## Searching among crystals of space group P-3m1 for a prescribed volume per atom

Which of 12 crystals of space group P-3m1 has a volume per atom of 16.90 Å³, within 0.50 Å³, is examined here with MACE-MPA-0 in MACE 0.3.16, the volume per atom being calculated for one candidate at a time. The table below lists the known mean atomic mass of each candidate.

| candidate | mean atomic mass (u) |
|---|---|
| AlGa3Cu4O8 | 38.6 |
| Mn3Ga2Co6Si | 57.2 |
| AlBAs2 | 46.9 |
| SrPbO2 | 81.7 |
| MgZn2S3 | 41.9 |
| MnPtTe2 | 126.3 |
| Cd3Se2S | 87.9 |
| Pb3Se2S | 135.3 |
| Zr2TiC3 | 44.4 |
| Ni2Cu | 60.3 |
| Zr2InS3 | 65.6 |
| LaTiAl2O6 | 33.7 |

In earlier results for crystals of space group P-3m1, crystals with a higher mean atomic mass were mostly found to have a larger volume per atom, and this was taken into account in choosing the next candidate.

For Zr2InS3, the first crystal calculated, the volume per atom comes out as 21.32 Å³.

To lower the result, a crystal with a lower mean atomic mass is selected: MgZn2S3 (41.9 u). Its calculation yields 16.90 Å³.

The target of 16.90 Å³ is reached within the tolerance, and the search was completed after two runs with this crystal.